**Finding a crystal with a wanted maximum zone-centre phonon frequency without LO shift among crystals of three elements**

This search goes through 8 crystals of three elements to find one with a maximum zone-centre phonon frequency without LO shift of 614.02 cm⁻¹, within 20.00 cm⁻¹. The maximum zone-centre phonon frequency without LO shift is calculated with PET-OMat-S+D3(BJ) in UPET 0.3.1, one candidate at a time.

Since the mean nearest-neighbour distance of each candidate was calculated earlier, we can list it right away:

```
candidate  structure  mean nearest-neighbour distance (Å)
Hg4Te3Se       P-43m                               2.7562
YSc2N3         P-3m1                               2.2905
LiNbO2      P6_3/mmc                               2.1102
TaSbBr8         P2/m                               2.5661
BiSeS           C2/m                               2.5669
MgZnO2          P3m1                               1.9812
In2Se2S        P-3m1                               2.6867
Mg2SiO4        P-3m1                               1.7759
```

Earlier results for crystals of three elements show that those with a larger mean nearest-neighbour distance mostly have a lower maximum zone-centre phonon frequency without LO shift. We can use this to guide the choice.

Starting with BiSeS, the calculation yields 465.14 cm⁻¹. That falls short, so the next candidate is YSc2N3, with a smaller mean nearest-neighbour distance of 2.2905 Å. Its result is 623.15 cm⁻¹. That value is close enough to the target of 614.02 cm⁻¹, and this crystal is the one the search was after. It took two runs.